LaAlO3 (R-3c): the pressure that gives the wanted lattice parameter a

The pressure at which the lattice parameter a of LaAlO3 (R-3c) reaches 5.367 Å, within 0.006 Å, is sought by calculations with PBE+D3 in SIESTA. No settings other than 0, 3, 6 and 12 GPa were considered in the runs.

Starting at 0 GPa, a value of 5.385 Å is obtained. The result is too high, and pressure usually shortens the lattice parameters. The next setting is therefore 6 GPa, for which 5.330 Å is obtained. A straight line through the last two runs reaches the target at about 2.0 GPa. The nearest available setting, 3 GPa, gives 5.357 Å. No available setting gives a value within the tolerance. The target of 5.367 Å lies between the results for 0 GPa and 3 GPa, which are neighbours. Of these, 3 GPa is closer, at 5.357 Å, and a linear estimate places the target at about 1.9 GPa.